Search for a target band gap among crystals of three elements

The search seeks, among 13 crystals of three elements, one with a band gap of 2.821 eV to within 0.200 eV, calculating each candidate in turn with PBE0 in VASP. Before these calculations, the structures were relaxed with r2SCAN.

Known values of mean atomic mass for the candidates are as follows.

```
candidate	structure	mean atomic mass (u)
K2ICl	P4/mmm	60
Lu3GaO6	R3	69
Al4AsP3	I-42m	34
InAlSb2	P-4m2	96
Lu4Ti3O12	R-3	54
GaIn5P6	P-4m2	69
NaMgBi	P4/nmm	85
CdSnO3	R-3	56
Si2GeSn	P31m	62
Ge7TeSe6	C2/m	79
W3MoO12	I4mm	52
In6As5N	P31m	90
Li7TaO6	R3	23
```

Earlier results for crystals of three elements show that those with a higher mean atomic mass mostly have a smaller band gap, which guides the choice of candidates.

The first calculation, of InAlSb2, yields 1.942 eV.

Too low, so the search turns to a lower mean atomic mass, choosing In6As5N (90 u), which gives 0.634 eV.

Against the rule of thumb, In6As5N lies further from the target, a sign that mean atomic mass is not all that counts. Since the value is too low, GaIn5P6 follows, with its lower mean atomic mass of 69 u. The result is 2.224 eV.

To raise the result, Si2GeSn, with a lower mean atomic mass of 62 u, is calculated next: 1.502 eV.

The value for Si2GeSn runs against the expected trend, and mean atomic mass alone does not determine the outcome. To raise the result, W3MoO12, with a lower mean atomic mass of 52 u, is calculated next: 2.134 eV.

The last two results, joined by a straight line, point to a mean atomic mass near 41 u. Among those left, Al4AsP3 at 34 u is closest, and it gives 2.813 eV.

This crystal meets the criterion, and the search concludes after six runs.